**Selecting from crystals that contain silicon on the basis of minimum direct gap**

Among 12 crystals that contain silicon, the aim is to find one with a minimum direct gap of 2.21 eV, within 0.20 eV, by calculating the minimum direct gap with revPBE in Quantum ESPRESSO for one candidate after another. Prior to the calculations, PBEsol was used to relax the crystal structures. For every candidate the mean atomic mass is already known, as listed below.

| candidate | mean atomic mass (u) |
|---|---|
| SiGeO4 (Cmmm) | 27.45 |
| SiGeSn2O8 (Cmm2) | 38.84 |
| CaLiSiHO4 (P2_1) | 17.51 |
| SiGeSn2O8 (Cmmm) | 38.84 |
| SiGe7 (P3m1) | 67.06 |
| SiC (wurtzite) | 20.05 |
| SiGe5N8 (R-3m) | 35.95 |
| Na2SiO3 (Cmc2_1) | 20.34 |
| Si3Ge (Imm2) | 39.22 |
| Si3GeO8 (C2) | 23.74 |
| Si3N4 (I-43d) | 20.04 |
| Hf2SiPbO8 (I-4m2) | 60.02 |

Earlier results for crystals that contain silicon show that those with a higher mean atomic mass mostly have a smaller minimum direct gap, which guides the choice among these candidates.

For SiGe7, the first candidate, the result is 0.15 eV.

Too low a result calls for a lower mean atomic mass, and Si3Ge, with 39.22 u, gives 0.65 eV.

The value falls short, so the choice falls on a lower mean atomic mass: Si3GeO8 (23.74 u) yields 5.02 eV.

Linear estimation from the last two results suggests a mean atomic mass of about 33.69 u. Nearest among those left is SiGe5N8, with 35.95 u, which gives 2.32 eV.

Since this is within the tolerance of the target value, this crystal is the one that was looked for, found after four runs.